## Which share of Te replaced by Se gives K2Te (antifluorite) the required longitudinal speed of sound

PBEsol calculations in VASP locate the share of Te replaced by Se that gives K2Te (antifluorite) a longitudinal speed of sound of 3.24 km/s, within 0.02 km/s. The setup permits calculations at 0, 25, 50, 75 and 100 % and at no other settings.

At 100 %, the first run yields 3.52 km/s. The search opens at the extreme end of the range, and the result there is too high. That leaves settings on one side only. We run 50 % next and obtain 3.23 km/s. The result lies within the tolerance, which ends the search after two runs.